The search seeks, among 12 crystals that contain germanium, one with a mean nearest-neighbour distance of 2.70 Å to within 0.03 Å, calculating each candidate in turn with PBE in GPAW 26.7.0.

The mean atomic mass of each candidate is already known:

| candidate | mean atomic mass (u) |
|---|---|
| SiGe5 (P3m1) | 65.21 |
| GeSnSb2Te5 (Cm) | 119.21 |
| NaLiGe2 (C2/c) | 43.80 |
| GeSiC2 (P4/mmm) | 31.18 |
| GeC (R-3m) | 42.32 |
| Hf2V2Si3Ge (Pm) | 76.97 |
| CoPtSiGe (P2_1) | 88.68 |
| LiAg2Ge (Heusler) | 73.83 |
| HfGeO4 (P2/c) | 52.52 |
| ZrGe3Sn4 (P3m1) | 97.99 |
| KNaGeAs2 (C2) | 56.91 |
| SnGeSiC (R3m) | 57.86 |

The choice is guided by earlier results for crystals that contain germanium, in which the mean nearest-neighbour distance is mostly larger where the mean atomic mass is higher.

1. For GeC, the first candidate, the mean nearest-neighbour distance comes out as 1.79 Å.
2. To raise the result, ZrGe3Sn4, with a higher mean atomic mass of 97.99 u, is calculated next: 2.69 Å.

It is thus the crystal sought, found after two runs.